The aim here is to find the biaxial strain in the (11-20) plane at which B2PN (P3m1) has a minimum optical phonon frequency of 270.39 cm⁻¹, give or take 0.50 cm⁻¹. Each run uses GFN1-xTB in tblite. Runs can be done only at -1, 0, +1 and +2 %, and at no other settings.

The first run, at 0 %, gives 266.99 cm⁻¹.

The result falls short of the target. To see which way to go, a second run at +1 % follows, giving 270.10 cm⁻¹.

This is close enough to 270.39 cm⁻¹, and the search ends.